We look for a crystal with a maximum zone-centre phonon frequency without LO shift of 249 cm⁻¹, within 20 cm⁻¹, among 9 crystals that contain lead, calculating one candidate after another with MACE-MPA-0 in MACE. The volume per atom of every candidate is known from earlier calculations and is listed here.

```
candidate  structure  volume per atom (Å³)
SiGePbC         P3m1                 19.97
La2TiPbO6     P4/mmm                 14.74
CaTa2PbO6      I-42m                 13.21
TiPbSeO2      P4/mmm                 16.69
SiSnPb4         P3m1                 36.80
Ge5Pb2C         P3m1                 24.25
V3PbO8          Cmmm                 11.28
MgPb2SeS2       Imm2                 25.25
Li6PbO5         I4mm                 10.43
```

Looking at earlier results for crystals that contain lead, a larger volume per atom generally comes with a lower maximum zone-centre phonon frequency without LO shift. This trend, limited to crystals that contain lead, shapes the search.

For V3PbO8, the first crystal calculated, the maximum zone-centre phonon frequency without LO shift is 714 cm⁻¹. That is too high, so the next candidate should have a larger volume per atom: SiSnPb4, with 36.80 Å³. It gives 261 cm⁻¹. This crystal is the one the search set out to find.